At which strain along [110] under uniaxial stress does the volume per atom of Ta3NbRu4 (I4/mmm) reach 15.948 Å³, within 0.010 Å³? Calculations with r2SCAN in VASP 6.6.1 answer this. At settings other than -1.6, -0.8, 0, +0.8 and +1.6 %, no runs can be done.

A first calculation at -0.8 % returns 15.805 Å³. It is known that stretching a crystal usually gives it more volume. With the current value too low, that points to +0.8 %, and the run there gives 15.917 Å³. From the last two results, a straight line suggests roughly +1.24 %. The nearest choice is +1.6 %, which gives 15.970 Å³. The search ends without a match. Results for +0.8 % and +1.6 %, which are neighbours among the available settings, lie on either side of 15.948 Å³, yet both fall outside the tolerance. The nearer one is +1.6 %, with 15.970 Å³. Linear interpolation puts the target at roughly +1.27 %.